I ran r2SCAN in VASP to find the biaxial strain in the (001) plane at which HfSiO4 (I4_1/amd) reaches an in-plane stress of -2.23 GPa. The tolerance was 0.40 GPa. The runs are limited to -1, -0.5, +0.5 and +1 %.

Starting at -1 %, I got -4.57 GPa. Right now the value is too low. Since more stretching needs more tensile stress, I moved to -0.5 %. The value there is -2.23 GPa. This is close enough to -2.23 GPa. The search ends after two runs.